Finding the biaxial strain in the (0001) plane that gives Sc3AlIn2N6 (P3m1) the wanted minimum direct gap

Problem: at which biaxial strain in the (0001) plane does the minimum direct gap of Sc3AlIn2N6 (P3m1) reach 1.09 eV, to within 0.01 eV? We answer this with LDA calculations in FLEUR MaX-R8.1. We did not relax the structures again, since they had already been relaxed with PBEsol. Keep in mind that calculations are available only at -0.75, 0, +0.75 and +1.5 %, so the answer has to be one of these settings.

A first run at 0 % gives 1.15 eV. This is too high, and one run does not tell us which way to go. A second run at +0.75 % gives 1.20 eV. The linear estimate through the last two runs is about -0.90 %. At -0.75 %, the nearest setting available, the result is 1.09 eV. The result lies within the tolerance, and we are done.

Below, the runs described above are listed in the order in which they were carried out.

| strain (%) | minimum direct gap (eV) |
|---|---|
| 0 | 1.15 |
| 0.75 | 1.20 |
| -0.75 | 1.09 |